# Identifying a crystal with a specified density among crystals that contain sulfur

Among 11 crystals that contain sulfur, one with a density of 4.83 g/cm³ within 0.09 g/cm³ is sought. Each candidate is calculated separately using PET-OMat-S in UPET 0.3.1.

The mean atomic mass of each candidate is already known and is listed below.

\begin{tabular}{lrr}
\hline
candidate & structure & mean atomic mass (u) \\
\hline
CdAg2SiSe2S2 & C2 & 72 \\
Cd2HgSe2S & Imm2 & 103 \\
Al2CS & P3m1 & 25 \\
Zn3Ga3SbAs2S3 & Cm & 64 \\
AlGaAg2S4 & I-4 & 55 \\
MgSnS2 & P4/mmm & 52 \\
GeSb2Te2S2 & Cm & 91 \\
Cu6Te2SeS3 & P3m1 & 68 \\
Mg4Te2SeS & Pm & 58 \\
Be3Cd3TeS5 & P3m1 & 54 \\
SiSn3S8 & C2 & 53 \\
\hline
\end{tabular}

Among crystals that contain sulfur, a higher mean atomic mass has mostly gone together with a higher density in earlier results, and the choice was made accordingly.

For the first candidate, Mg4Te2SeS, the result is 3.28 g/cm³.

Since the value is too low, the next candidate should have a higher mean atomic mass. GeSb2Te2S2 (91 u) is chosen and gives 4.87 g/cm³.

This crystal is therefore the one that was looked for.